Which of the crystals of space group Fdd2 has the wanted maximum atomic spin moment

The aim is to find, among 9 crystals of space group Fdd2, a crystal whose maximum atomic spin moment is 6.7 μB, to within 0.1 μB. Candidates are calculated one after the other using PBE+U in VASP 6.6.1. For each candidate, the volume per atom is known from earlier calculations:

```json
[
  {"candidate": "BaMnOF4", "volume per atom (Å³)": 14.7},
  {"candidate": "V2Te2O9", "volume per atom (Å³)": 14.1},
  {"candidate": "CaCrOF4", "volume per atom (Å³)": 14.8},
  {"candidate": "SrCrOF4", "volume per atom (Å³)": 13.8},
  {"candidate": "CoAg2Ge2O6", "volume per atom (Å³)": 15.0},
  {"candidate": "Ni3SnTeO8", "volume per atom (Å³)": 12.1},
  {"candidate": "Eu3Sb2As2", "volume per atom (Å³)": 31.2},
  {"candidate": "NiAg2Si2O6", "volume per atom (Å³)": 13.9},
  {"candidate": "BaCrOF4", "volume per atom (Å³)": 14.8}
]
```

As a guide, earlier results show that crystals of space group Fdd2 with a larger volume per atom mostly have a larger maximum atomic spin moment.

The first candidate is V2Te2O9, and its maximum atomic spin moment comes out as 0.0 μB. To bring the value up, a crystal with a larger volume per atom is needed. Eu3Sb2As2, with a volume per atom of 31.2 Å³, gives 6.7 μB. That matches 6.7 μB within the tolerance, so this crystal is the one sought, found after two runs.